Locating the biaxial strain in the (100) plane at which SiGe4 (C2/m) reaches the wanted strain normal to the plane

We look for the biaxial strain in the (100) plane that gives SiGe4 (C2/m) a strain normal to the plane of 0.44 %, to within 0.08 %, using Tersoff in LAMMPS. The setup allows runs at -1.6, -0.8, +0.8 and +1.6 % and at no other settings.

First run at +1.6 %: -0.78 %.

So far the value is too low, and a crystal that is stretched in a plane usually gets thinner across it. This points to -0.8 % as the next setting. It gives 0.40 %. The result falls within the tolerance, and the search ends.